Here we search for the biaxial strain in the (001) plane that gives BaS2 (C2/c) a minimum direct gap of 1.736 eV, with a tolerance of 0.008 eV, by running revPBE+D3(BJ) calculations in GPAW 26.7.0. Before these calculations, the crystal structures had been relaxed with a different method, PBEsol. Runs are available at 0, +1, +2 and +3 % and at no other settings.

To begin, we try 0 %. The result is 1.620 eV. The value from the first run, made at the end of the range, is too low. The remaining settings all lie on one side, so +2 % comes next. It yields 1.734 eV. This is within the tolerance of the target, so the search ends here after two runs.